We want to find the share of Ni replaced by Pd at which FeNi3 (Cu3Au type) has a density of states near the Fermi level of 0.73 states/eV per atom, to within 0.01 states/eV per atom. The calculations use r2SCAN in VASP 6.6.1. Before these calculations, the crystal structures were relaxed with a different method, PBEsol. Calculations can be done at 0, 16.7, 66.7, 83.3 and 100 % and at no other settings.

The first run, at 0 %, gives 0.62 states/eV per atom. We started at the edge of the range and landed too low. From here the search can only go one way, so we try 66.7 %. This gives 0.68 states/eV per atom.

That step went the right way but not far enough, so we go further, to 83.3 %. It gives 0.70 states/eV per atom. Still short of the target, so we push on to 100 %, which gives 0.73 states/eV per atom. So 100 % does it, with 0.73 states/eV per atom. That took four runs.

Putting it all together, the runs appear below in the sequence they were carried out.

\begin{tabular}{lr}
\hline
share replaced (\%) & DOS within 0.4 eV of the Fermi level (states/eV per atom) \\
\hline
0 & 0.62 \\
66.7 & 0.68 \\
83.3 & 0.70 \\
100 & 0.73 \\
\hline
\end{tabular}